Using UPET with PET-MAD-S 1.6, several runs were made to find the share of Si replaced by B at which Si2Ge3Sn (P3m1) has a lattice parameter a of 4.0124 Å, allowing a difference of 0.0060 Å. Calculations can only be carried out at the following settings: 0, 5.56, 12.5 and 25 %.

A first run is made at 0 %, and it gives 4.0544 Å.

Since the first result was too high and it came from the setting at the very end of the range, the search had to move in the only direction left. This led to 5.56 %, which gave 4.0294 Å.

The last two results suggest, using a straight line, that the target lies at about 9.3 %. The run at 12.5 %, the nearest available setting, gives 3.9991 Å.

The target of 4.0124 Å lies between the results for 5.56 % and 12.5 %, which are neighbouring settings, but neither result is within the tolerance. The closest is 12.5 %, with 3.9991 Å. A straight line between the two results reaches the target at about 9.5 %.